The question is which of 14 crystals of three elements has a longitudinal speed of sound of 5.799 km/s, within 0.100 km/s. The longitudinal speed of sound is calculated for one candidate at a time with PET-MAD-S 1.6 in UPET 0.3.1. Earlier calculations already give the volume per atom for every candidate. These values are collected in the following table.

| candidate | volume per atom (Å³) |
|---|---|
| K2MgF4 (I4/mmm) | 14.7 |
| Al2GaSb3 (I-4m2) | 29.3 |
| Cd6SeS5 (P3m1) | 25.9 |
| TiTa2Si6 (C222) | 14.1 |
| TiAl4Cu (Cmme) | 16.0 |
| Cu4IBr3 (P-43m) | 23.7 |
| TaIrGe (half-Heusler) | 18.0 |
| Al2CuAu (P2_1/m) | 15.6 |
| MgAuSb (half-Heusler) | 22.7 |
| La3CdHg2 (P-3m1) | 29.8 |
| NbV3Rh12 (Im-3m) | 13.7 |
| K4Se5S (Cm) | 30.8 |
| Rb4SnS4 (P-43m) | 34.1 |
| CuIr2W (P4/mmm) | 14.0 |

For crystals of three elements, earlier results suggest that a larger volume per atom mostly goes with a lower longitudinal speed of sound, and the choice of candidates follows this.

First candidate: K4Se5S, with a longitudinal speed of sound of 3.022 km/s. Below target. The next choice is TiTa2Si6, with a smaller volume per atom of 14.1 Å³, giving 6.633 km/s. A straight line through the last two results puts the target at a volume per atom of about 18.0 Å³. Of those left, TaIrGe comes nearest (18.0 Å³). It gives 4.641 km/s. The last two results, on a straight line, call for a volume per atom near 15.7 Å³. Al2CuAu comes closest with 15.6 Å³ and gives 4.300 km/s. Al2CuAu does not follow the rule of thumb: its result moved away from the target. So volume per atom is not the whole story. The search goes on. Since the value is too low, a smaller volume per atom is needed. K2MgF4 has 14.7 Å³ and gives 5.741 km/s. So this is the crystal that fits the target of 5.799 km/s. The search ends after five runs.